This memo tracks a search on ZrNb3Mo2N6 (P3m1). The biaxial strain in the (0001) plane is varied until the volume per atom is 11.26 Å³ within 0.03 Å³. All runs use PBE in VASP 6.6.1. Results can be obtained only for -1.2, 0, +1.2 and +2.4 %.

At -1.2 %, the first calculation gives 10.66 Å³. Current result: too low. From physics, stretching a crystal usually gives it more volume. So the search moves to +1.2 %. Result: 11.06 Å³.

A straight line through the last two runs reaches the target at about +2.4 %. The nearest available setting is +2.4 %. It gives 11.26 Å³. The target was 11.26 Å³. This result is within the tolerance, so the search stops.

The table gives every run described above, in order of execution.

```
strain (%),volume per atom (Å³)
-1.2,10.66
1.2,11.06
2.4,11.26
```